This memo sets out a search for the thickness of a film with (11-20) faces giving ZnSiN2 (P3m1) a minimum direct gap of 0.868 eV within 0.010 eV, using PBE calculations in the unnamed code. Runs are limited to 4.6, 7.7, 10.7 and 13.8 Å, and no intermediate settings are available.

A first calculation at 10.7 Å yields 0.949 eV.

This is too high, and a single run does not show which way to go, so a second run was made at 13.8 Å. It gives 0.871 eV. That is close enough to the target, and the search stops at this point.